A crystal with a formation energy of -3.3391 eV/atom within 0.1000 eV/atom is sought among 13 crystals that contain scandium. The calculations, performed one candidate at a time, employ LDA in CP2K.

For each candidate, the volume per atom has been determined in earlier calculations. These values are collected below.

| candidate | volume per atom (Å³) |
|---|---|
| ScAsTe2Se (R3m) | 25.24 |
| ScInPI (P4mm) | 28.59 |
| ScAl3O6 (Cm) | 9.34 |
| ScBi (rock salt) | 25.33 |
| Sc2AlGa4InAs8 (Pm) | 24.19 |
| Sc2AlN3 (I4/mmm) | 10.09 |
| Y2ScInN4 (Cm) | 12.82 |
| ScBP2 (P3m1) | 15.34 |
| ScAlAs2 (P3m1) | 24.71 |
| Sc3GaN4 (P-6m2) | 12.34 |
| ScGeBiTe4 (I-4m2) | 30.25 |
| Sc2TeSeS (R3m) | 23.79 |
| Sc2O3 (R-3) | 11.79 |

For crystals that contain scandium, prior data suggest that the volume per atom and the formation energy rise together: a larger volume per atom mostly coincides with a higher formation energy. This relation is used to guide the search. Calculation of the formation energy of Sc2AlN3, the first candidate, gives -2.0468 eV/atom. The result being too high, the search proceeds to ScAl3O6, whose volume per atom of 9.34 Å³ is smaller. It returns -3.4031 eV/atom. Accordingly, this is the crystal in question, and the search ends here.